### Adjustment of the minimum direct gap of ZrGe3O8 (C222) by biaxial strain in the (100) plane

The question addressed here is what biaxial strain in the (100) plane gives ZrGe3O8 (C222) a minimum direct gap of 1.95 eV, within 0.01 eV. It is answered by a sequence of PBE calculations in SIESTA 5.4.2. Calculations are available only at the following settings: -3, -2, -1 and 0 %.

A first calculation at 0 % returns 1.89 eV.

At the extreme setting used first, the value was too low. This leaves only the settings on one side to be tried. The run at -1 % gives 1.95 eV. The deviation from the target is within the tolerance, and the search stops here.